Here the question is which of 14 crystals that contain oxygen reaches a Young's modulus of 308.06 GPa, within 10.00 GPa. We answer it by calculating one candidate after another with PBEsol in the unnamed code. Earlier calculations supply the volume per atom for all candidates, and the table below lists them.

| candidate | volume per atom (Å³) |
|---|---|
| CaIr2O6 (P-31m) | 12.67 |
| Al2GaAg3O6 (C2/m) | 11.27 |
| HfSiGe2O8 (Cmm2) | 9.80 |
| VO (Pm-3m) | 9.68 |
| Bi2IBrO2 (Pmn2_1) | 23.26 |
| HfO2 (P2_1/c) | 11.42 |
| Li3InCo2O6 (C2/m) | 8.91 |
| Y2O3 (R-3c) | 14.28 |
| ZrSiN2O (Cc) | 15.32 |
| Li7BiO6 (R3) | 9.82 |
| CaCdSi2O6 (C2/c) | 12.15 |
| LiAl5O8 (Pmna) | 8.87 |
| BaW2O6 (C2/m) | 14.91 |
| BaMgSO (Cmcm) | 19.84 |

Earlier results for crystals that contain oxygen show that those with a larger volume per atom mostly have a lower Young's modulus, and this guides the choice of the next candidate.

We begin with CaIr2O6 and obtain 109.51 GPa. Since the value is too low, the search moves to LiAl5O8, whose volume per atom is smaller at 8.87 Å³. Its result is 301.61 GPa. This matches the target of 308.06 GPa, and the search stops after two runs.